**Which of the crystals of four elements reaches the wanted maximum zone-centre phonon frequency without LO shift?**

We search 8 crystals of four elements for one with a maximum zone-centre phonon frequency without LO shift of 738.2 cm⁻¹, within 20.0 cm⁻¹, and calculate the maximum zone-centre phonon frequency without LO shift with MACE-MPA-0 in MACE 0.3.16 for one candidate at a time.

The table shows the mean nearest-neighbour distance of every candidate, taken from earlier calculations.

```
candidate          mean nearest-neighbour distance (Å)
Ba3Zr2HfO9 (Cmmm)                                 2.28
ZrHfTiS6 (P3m1)                                   2.54
SiGePbN4 (Pm)                                     1.84
WMoGeC (P3m1)                                     2.31
Sc2PtSnO6 (P-6m2)                                 2.11
Ca2TiSnO6 (R3m)                                   2.06
TiSi2SnO8 (Pmmm)                                  1.86
MnAu2GeS4 (I-42m)                                 2.35
```

For crystals of four elements, earlier results show that the maximum zone-centre phonon frequency without LO shift mostly falls as the mean nearest-neighbour distance rises, with a larger mean nearest-neighbour distance giving a lower maximum zone-centre phonon frequency without LO shift. This steers the search.

1. The first candidate is MnAu2GeS4, and its maximum zone-centre phonon frequency without LO shift comes out at 294.0 cm⁻¹.
2. The last value lies below the target, so the next candidate needs a smaller mean nearest-neighbour distance. We choose TiSi2SnO8 (1.86 Å), which gives 865.9 cm⁻¹.
3. We are above the target and move to a larger mean nearest-neighbour distance: Ca2TiSnO6, at 2.06 Å, yields 806.9 cm⁻¹.
4. A linear estimate from the last two results suggests a mean nearest-neighbour distance of roughly 2.29 Å. The closest remaining candidate is Ba3Zr2HfO9, with 2.28 Å, whose calculation yielded 738.6 cm⁻¹.

This crystal is the one the search looks for, so it ends here.